This example shows how to search for the strain along [110] under uniaxial stress that brings the volume per atom of GaAs (zinc blende) to 24.003 Å³, within 0.030 Å³. Each run is a PET-OMat-S calculation in UPET 0.3.1. You cannot pick any setting you like, though. A run can be carried out at -2.4, -1.2, 0, +1.2 and +2.4 % only.

Our first calculation is at 0 %. The result is 23.830 Å³. With the value currently too low, we can use the fact that stretching a crystal usually gives it more volume. This points us to +2.4 %, which gives 24.132 Å³. A straight line through the last two runs reaches the target at about +1.4 %. The nearest setting available is +1.2 %, which gives 23.983 Å³. That is close enough to the target of 24.003 Å³, and we can stop.